Which of 12 crystals that contain gallium has a maximum zone-centre phonon frequency without LO shift of 841.0 cm⁻¹, within 30.0 cm⁻¹? To find out, we calculate the maximum zone-centre phonon frequency without LO shift with SevenNet-0 in SevenNet, one candidate at a time. Earlier calculations already give the bulk modulus of each candidate, as listed in the following table.

```json
[
  {"candidate": "AlGa2SbAs2 (P3m1)", "bulk modulus (GPa)": 53},
  {"candidate": "Ga2In5As6P (R3m)", "bulk modulus (GPa)": 48},
  {"candidate": "GaCuO2 (R3m)", "bulk modulus (GPa)": 106},
  {"candidate": "Mn3Ga2Fe3 (Amm2)", "bulk modulus (GPa)": 94},
  {"candidate": "Ga2SiGeO7 (Cm)", "bulk modulus (GPa)": 127},
  {"candidate": "GaIn2Sb3 (Imm2)", "bulk modulus (GPa)": 37},
  {"candidate": "GaIn2Sb2As (P3m1)", "bulk modulus (GPa)": 39},
  {"candidate": "Al3GaSe6 (Cm)", "bulk modulus (GPa)": 53},
  {"candidate": "GaAuTeSe (R3m)", "bulk modulus (GPa)": 44},
  {"candidate": "Zn3AlGaO6 (R3m)", "bulk modulus (GPa)": 158},
  {"candidate": "V3Ga3N8 (P-6)", "bulk modulus (GPa)": 117},
  {"candidate": "Ba2GaAuO4 (P4/mmm)", "bulk modulus (GPa)": 82}
]
```

A useful guide here comes from earlier results for crystals that contain gallium. In these, a higher bulk modulus is mostly found together with a higher maximum zone-centre phonon frequency without LO shift, and we chose candidates accordingly.

The calculation for Al3GaSe6, the first candidate, gives 369.4 cm⁻¹. That lies below the target, so we move to Ga2SiGeO7, which has a higher bulk modulus of 127 GPa. The calculation gives 1007.9 cm⁻¹. Drawing a straight line through the last two results, we expect the target near a bulk modulus of 108 GPa. The closest remaining candidate is GaCuO2 (106 GPa), which yields 556.4 cm⁻¹. A straight line through the last two results puts the target at a bulk modulus of about 119 GPa. Of the candidates left, V3Ga3N8 comes nearest, with 117 GPa, and it gives 823.1 cm⁻¹. This crystal is therefore the one we set out to find, with 841.0 cm⁻¹ as the target, and no further candidates needed checking.